At which thickness of a film with (0001) faces does the minimum direct gap of MgSnO3 (R-3) reach 3.11 eV, within 0.01 eV? Calculations with LDA in CP2K 2026.2 answer this. Calculations can be done at 4.7, 9.4, 14.1 and 18.8 Å and at no other setting.

A first calculation at 18.8 Å yields 3.07 eV. A value that is too low at the outermost setting leaves a single direction open. The search therefore continues with 9.4 Å and obtains 3.16 eV. With the target between the values at 9.4 Å and 18.8 Å, the setting 14.1 Å is chosen next. It gives 3.11 eV. The result lies close enough to 3.11 eV, so the search stops after three runs.